This search goes through 11 crystals of space group R-3 to find one with a volume per atom of 19.53 Å³ within 0.40 Å³. The calculations use PBEsol in VASP, one crystal at a time.

The following table lists the candidates together with their known mean atomic mass.

```
candidate	mean atomic mass (u)
Ba2Zr2Ti3O12	41.72
InAg6AuS4	90.60
Li16Nb2P8O	20.76
La2CrNiO6	48.45
CaZnC2O6	22.55
Zr3Hf3AlGe	113.59
Na2WSnO6	44.45
LiAlC2O6	15.39
Al6Ag	38.54
LaScB2S6	39.78
NaAuC2N2	45.33
```

Earlier results for crystals of space group R-3 show that those with a higher mean atomic mass mostly have a larger volume per atom. This guides the choice of the next candidate. Starting with Al6Ag, we obtain a volume per atom of 16.33 Å³. This is too low, so a crystal with a higher mean atomic mass is next: La2CrNiO6, whose mean atomic mass is 48.45 u. It gives 11.34 Å³. The result for La2CrNiO6 moved away from the target, against the rule of thumb. The mean atomic mass is evidently not all that counts, and the search continues. Since the value is too low, the next candidate is Zr3Hf3AlGe, with a higher mean atomic mass of 113.59 u. Its result is 19.91 Å³. Since this is within the tolerance of the target, no further crystals need to be examined.